# Biaxial strain in its plane and the band gap of Mo2Se3S (single layer)

The aim is to find the biaxial strain in its plane for which Mo2Se3S (single layer) has a band gap of 1.53 eV, to within 0.02 eV. Calculations with GFN1-xTB, carried out in tblite, serve this purpose. The set of permitted settings comprises -1.6, -0.8, 0, +0.8 and +1.6 % and nothing beyond these.

At 0 %, the first run produces a value of 1.28 eV. The result lies below the target. Since one run alone does not show which way to go, a further calculation follows at -0.8 %. It yields 1.41 eV.

According to a linear estimate from the last two runs, the target lies at about -1.54 %. The calculation is carried out at -1.6 %, the nearest available setting, and produces 1.53 eV. This value lies within the tolerance, and the search concludes.

The runs described above are listed in the following table in the order in which they were carried out.

```
strain (%),band gap (eV)
0,1.28
-0.8,1.41
-1.6,1.53
```